### Search over strain along [001] under uniaxial stress for the target mean nearest-neighbour distance of PdTeSe (P2_1/c)

The goal is the strain along [001] under uniaxial stress that brings the mean nearest-neighbour distance of PdTeSe (P2_1/c) to 2.601 Å, with a tolerance of 0.001 Å. The runs use PBE in GPAW. Only the settings -0.8, 0, +0.8 and +1.6 % are available for runs.

We start at +0.8 % and obtain 2.598 Å.

Because stretching a crystal usually moves its atoms apart, a result that is too low points to +1.6 % as the next setting. That run gives 2.600 Å.

That is within the tolerance, which ends the search after two runs.